For 13 crystals that contain nitrogen, the effective hole mass is calculated successively with revPBE in GPAW until one is found with a value of 0.66 mₑ, within 0.01 mₑ.

Previous calculations have established the band gap of each candidate, and these values are summarized in the table.

| candidate | structure | band gap (eV) |
|---|---|---|
| ScInN2 | R-3m | 1.90 |
| YSc2InN4 | P4mm | 0.51 |
| B2PN | P3m1 | 0.57 |
| ScAlGaN3 | Imm2 | 1.71 |
| ScAlGaN3 | I4mm | 0.92 |
| AlGa2B3P3N3 | P31m | 0.65 |
| YAl2GaN4 | P3m1 | 2.04 |
| InBN2 | P3m1 | 0.77 |
| Al2GaB3P3N3 | P31m | 0.94 |
| YAlGaN3 | Imm2 | 1.29 |
| ZnSiN2 | R3m | 0.51 |
| Si3Ge3N8 | R-3m | 1.67 |
| B6AsP2N3 | P31m | 0.47 |

Earlier results for crystals that contain nitrogen show that those with a larger band gap mostly have a larger effective hole mass, and this tendency guides the choice of candidates.

The first calculation concerns AlGa2B3P3N3 and yields an effective hole mass of 0.41 mₑ.

Since the value falls short of the target, the search turns to a crystal with a larger band gap, namely Si3Ge3N8 (1.67 eV). The result is 0.66 mₑ.

This crystal thus satisfies the condition of the search, which ends here.